Adjusting pressure to reach a chosen volume per atom in SiGeO4 (Imm2)

Goal: a volume per atom of 16.65 Å³ (tolerance 0.20 Å³) for SiGeO4 (Imm2), by adjusting the pressure. Method: PET-OMat-S in UPET. I can only run calculations at the following settings: 0, 2.5, 5 and 7.5 GPa.

The first run, at 2.5 GPa, gave 17.93 Å³. The last value was too high. Because pressure lowers the volume per atom, I chose 5 GPa for the next run, and it gave 16.70 Å³. The result lies within the tolerance of the target, so no further runs are needed.